Reaching a target minimum direct gap in Mg6ZnS7 (R-3m) by adjusting the strain along [0001] under uniaxial stress

The target is a minimum direct gap of 2.78 eV for Mg6ZnS7 (R-3m), with a tolerance of 0.01 eV. Runs with r2SCAN+D3(BJ) in VASP are made at different values of the strain along [0001] under uniaxial stress until it is met. The geometries used here come from an earlier relaxation with PBEsol. Runs can be carried out at -2, -1, 0, +1 and +2 %, and at no other setting.

The search begins at 0 %, which yields 2.84 eV. Since the value is too high and one run gives no trend, a further run follows at +2 %. It gives 2.78 eV. This result is within the tolerance. No further run is needed.